# Biaxial strain in the (001) plane and the density of PdIrSi2 (Pmn2_1): locating a target value

Exercise: at which biaxial strain in the (001) plane does the density of PdIrSi2 (Pmn2_1) reach 10.580 g/cm³, within 0.040 g/cm³? We answer this with calculations using PET-MAD-S 1.6 in UPET 0.3.1. Calculations are available only at -3, -1.5, 0, +1.5 and +3 %.

At 0 %, the first calculation gives 10.223 g/cm³.

We have a value that is too low. It is known that stretching a crystal usually lowers its density. This points to -3 % as the next setting. That run gives 10.588 g/cm³. This value is close enough to the target of 10.580 g/cm³. The search stops here.